This entry searches 14 crystals that contain tin for a minimum direct gap of 3.1 eV within 0.1 eV, calculating one candidate at a time by r2SCAN+D3(BJ) in the unnamed code. The volume per atom of each candidate is known from earlier calculations and is listed below.

```
candidate,volume per atom (Å³)
Nb2Sn3S10 (C2/m),22.4
Sn2SeS3 (C2/m),24.0
SnH20Se2C8Cl4 (P2_1/c),11.7
BaSnF4 (P4/nmm),17.0
TiSn2SeS5 (P3m1),22.3
HfSn2Se2S4 (C2/m),24.2
HfSnS4 (P-3m1),22.7
Li2SnF6 (P-31m),10.5
Sn2O3 (C2/m),15.8
MoSiSn (P3_212),16.2
KSn2BiO6 (C2/m),17.8
ZnSn2O3 (P2_1/m),17.1
SiSn3O8 (Cmmm),10.8
SnSeS (P3m1),24.6
```

I choose candidates with the help of earlier results for crystals that contain tin: in these, the volume per atom and the minimum direct gap mostly move in opposite directions, so a larger volume per atom points to a smaller minimum direct gap.

I start with Sn2SeS3 and obtain 1.4 eV. The result stays under the target, so the next candidate should have a smaller volume per atom. For KSn2BiO6, with 17.8 Å³, I get 2.5 eV. The linear estimate through the last two points is a volume per atom of 14.4 Å³. The nearest candidate still open is Sn2O3, with 15.8 Å³. The result is 2.2 eV. The result for Sn2O3 moved away from the target, against the rule of thumb, so volume per atom is not all that counts. I continue the search. To bring the value up I take SnH20Se2C8Cl4, whose volume per atom of 11.7 Å³ is smaller. It yields 3.1 eV. The search is complete after four runs, since this is the crystal sought.